**Finding a crystal among crystals of space group Cc that has the wanted band gap**

This entry follows a search through 11 crystals of space group Cc for a band gap of 1.65 eV, within 0.08 eV. Each candidate is calculated in turn with r2SCAN, using VASP 6.6.1. The table below lists the mean nearest-neighbour distance of each candidate, as found in earlier calculations.

```
candidate	mean nearest-neighbour distance (Å)
Cu2SiS3	2.1744
Al3GaP4	2.3666
InCdAgSe3	2.6027
Ga2S3	2.2469
Ga2Te3	2.6059
AlGa2As3	2.4520
Si3Ge4Sn	2.4200
Ga2Se3	2.3858
Ga3AsP2	2.3721
YMg2NbO6	1.9610
CdSnAsP	2.5616
```

Earlier results for crystals of space group Cc show that those with a larger mean nearest-neighbour distance mostly have a smaller band gap. This helps decide which candidate to try next.

First up is Ga2S3. Its band gap comes out at 2.33 eV. Since that is too high, we pick Ga3AsP2, whose mean nearest-neighbour distance is larger at 2.3721 Å. Its result is 1.76 eV. Drawing a straight line through the last two points, the target should sit near a mean nearest-neighbour distance of 2.3963 Å. Ga2Se3 is nearest among those left, with 2.3858 Å, and comes out at 1.60 eV. That matches the target of 1.65 eV, so the search ends here.